The volume per atom of PtRu3 (Imm2) depends on the biaxial strain in the (001) plane, and the task is to find the setting at which it equals 13.7 Å³ within 0.1 Å³. All calculations use PBEsol in VASP. For this question, the available settings are 0, +0.75, +1.5 and +2.25 %. Runs at any setting in between cannot be made.

As a starting point, a run at +2.25 % yields 14.1 Å³. So far the value is too high. Since stretching a crystal usually gives it more volume, the next setting should lie on the side that corrects this, and +1.5 % was chosen. It gave 14.0 Å³.

The direction of the last step was right, but its size was not sufficient. At +0.75 %, further along, the calculation gives 13.9 Å³. This moved towards the target without reaching it. Continuing in the same direction, a run at 0 % gives 13.7 Å³. This is close enough to the target to end the search, which took four runs in total.